## Search over share of P replaced by As for the wanted density of NaPH6 (R-3m)

This part of the work searches over share of P replaced by As for NaPH6 (R-3m) until its density matches 2.2 g/cm³ to within 0.1 g/cm³, using PET-OMat-S calculations in UPET. Runs are only possible at 0, 33.3, 66.7 and 100 %.

First up is the run at 33.3 %, which gives 1.7 g/cm³. This falls short of the target, and a single run gives no direction, so we added a run at 100 %. The result is 2.2 g/cm³. This is close enough to the target of 2.2 g/cm³, and we stop after two runs.